Task: among 11 crystals that contain sulfur, find one with a mean nearest-neighbour distance of 2.581 Å, within 0.020 Å. Each candidate is calculated in turn with PET-MAD-S 1.6 in UPET 0.3.1. Each candidate's mean atomic mass is known in advance. It is given below.

```
candidate     structure  mean atomic mass (u)
Zn6TeSe3S2           Pm                  68.4
W2MoS6O3           Cmmm                  58.7
Cd3PbS4             R3m                  84.1
Li5PS4Cl2          Amm2                  22.1
HfSn3TeSe2S5         P1                  81.7
GaCu2BS4            I-4                  42.0
Ge3SeS2           P-3m1                  60.2
Cd4Te2SeS          P3m1                 102.0
CuInS2             C2/m                  60.6
Ga2Ag2SeS3           C2                  66.3
Cd2TeS             R-3m                  96.1
```

Among crystals that contain sulfur, earlier results link mean atomic mass and mean nearest-neighbour distance. A higher mean atomic mass mostly means a larger mean nearest-neighbour distance. We pick candidates on that basis.

GaCu2BS4 is calculated first. Its mean nearest-neighbour distance is 2.076 Å. Too low. Next is Cd3PbS4, whose mean atomic mass is higher (84.1 u). The result is 2.576 Å. This crystal fits. The search stops here.